The question was at which strain along [11-20] under uniaxial stress the uniaxial stress of SiO2 (P6_222) reached 2.5 GPa, within 0.2 GPa. It was answered with PBE calculations in VASP. Runs were available for -2, -1, +1 and +2 %, and only for these.

The run at +1 % came first and yielded 1.3 GPa. The value so far was too low. Because more stretching needs more tensile stress, the next run used +2 %, which gave 2.6 GPa. The result lay within the tolerance of the target, so no further runs were made. Interpolation between the runs put exactly 2.5 GPa at about +1.92 %.